The aim is to identify, among 14 crystals of space group P-43m, one with an elastic constant C12 of 62 GPa (within 2 GPa), calculating candidates one after another with MACE-MPA-0 in MACE.

From earlier calculations, the mean nearest-neighbour distance is already known for every candidate. These values are collected below.

```
candidate  mean nearest-neighbour distance (Å)
Ca3ZnO4                                  2.148
Cu3BiS4                                  2.338
In7Cu4Sn                                 2.775
Nb2Cd3P4                                 2.526
Nb2Cd3Bi4                                2.828
KMnCu3S4                                 2.315
InRuF4                                   2.113
In4SbAs3                                 2.717
Mg3Ni3As4                                2.462
TaAu3S4                                  2.437
InB3P4                                   2.096
Si3Ge5                                   2.423
Ga3In5Au4                                2.810
Ni4N                                     1.741
```

Among crystals of space group P-43m, a larger mean nearest-neighbour distance has mostly gone with a lower elastic constant C12 in earlier results, and the choice of candidates follows this trend.

The first candidate is Mg3Ni3As4, with a calculated elastic constant C12 of 71 GPa.

Too high. A crystal with a larger mean nearest-neighbour distance is chosen, In4SbAs3 (2.717 Å), and gives 41 GPa.

Joining the last two results by a straight line gives an estimated mean nearest-neighbour distance of about 2.538 Å, and Nb2Cd3P4, with 2.526 Å, is the closest candidate left. Its result is 63 GPa.

The search thus ends with this crystal, which meets the target within the tolerance.